Using HSE06@PBE in GPAW 26.7.0, we look through 13 films that contain oxygen one by one for an ionisation energy of 5.8 eV, within 0.2 eV. Structures were not relaxed in these runs but taken from a prior relaxation with PBEsol.

Earlier calculations provide the band gap for every candidate, shown here.

```
candidate       crystal structure                    film  band gap (eV)
SnSiO4(110)                C222_1                  10.2 Å            4.2
Y2O3(0001)                   R-3c                   5.0 Å            3.5
Ba2SnO4(001)               I4/mmm                  13.3 Å            3.9
Si6P2N4O3(010)                  –   8 Å, P at the surface            2.4
BaSeO3(010)                P2_1/m                   5.6 Å            5.8
AlBiO3(11-20)                 R3c                   8.0 Å            3.3
Zr3Hf2O10(100)                  –  9 Å, Hf at the surface            5.0
MgBeO2(11-20)                P3m1                  13.5 Å            5.0
BeO(10-10)               wurtzite                   7.0 Å            7.3
Na2O(111)            antifluorite                  12.8 Å            3.0
KAgO2(010)                 P2_1/c                   7.4 Å            1.6
ZrO2(001)                P4_2/mnm                   4.9 Å            4.4
RbTlO(100)                 P4/nmm                   5.1 Å            2.0
```

Earlier results for films that contain oxygen show that those with a larger band gap mostly have a higher ionisation energy, which guides the choice. A first calculation, for SnSiO4(110), yields an ionisation energy of 9.7 eV. The result is too high. Choosing a smaller band gap, we take RbTlO(100), whose band gap is 2.0 eV, and get 4.3 eV. The last two results, taken on a straight line, reach the target at a band gap of approximately 2.6 eV. The candidate closest to this value is Si6P2N4O3(010) (2.4 eV), for which the result is 5.9 eV. The result meets the target of 5.8 eV, so this is the crystal we wanted.